A target formation energy among crystals of space group C2/m

We have 12 crystals of space group C2/m and want the one whose formation energy is -2.169 eV/atom, give or take 0.100 eV/atom. Using PBEsol in SIESTA, we compute the formation energy candidate by candidate. Earlier calculations give us the volume per atom of every candidate, listed below.

| candidate | volume per atom (Å³) |
|---|---|
| Y4SiO8 | 13.508 |
| ZrHf4O10 | 10.694 |
| Hg2Sn2Te3Se | 27.945 |
| Cd3SnTe2Se2 | 25.444 |
| Zn2Al5 | 15.519 |
| Tl2BiSbS4 | 25.955 |
| Ge3SnTe2Se2 | 25.429 |
| Ca2MgC3N6 | 13.125 |
| MoP2 | 14.366 |
| Li8AlGaIn4As2 | 17.438 |
| ZrTiSn2S8 | 22.324 |
| Co3Pt2 | 12.483 |

Earlier results for crystals of space group C2/m show that those with a larger volume per atom mostly have a higher formation energy. We use this to guide the choice.

Our first calculation, for ZrHf4O10, gives -3.647 eV/atom.

That is too low, so next we take a crystal with a larger volume per atom: Zn2Al5, whose volume per atom is 15.519 Å³. It gives 0.014 eV/atom.

A straight line through the last two results puts the target at a volume per atom of about 12.642 Å³. Of those left, Co3Pt2 comes nearest (12.483 Å³), and it gives -0.042 eV/atom.

Let's close this search. Our rule and the runs so far tell us the right crystal should sit between 10.694 Å³ and 12.483 Å³ in volume per atom. There is no remaining candidate in that interval. Of everything we computed, ZrHf4O10 came closest, with -3.647 eV/atom.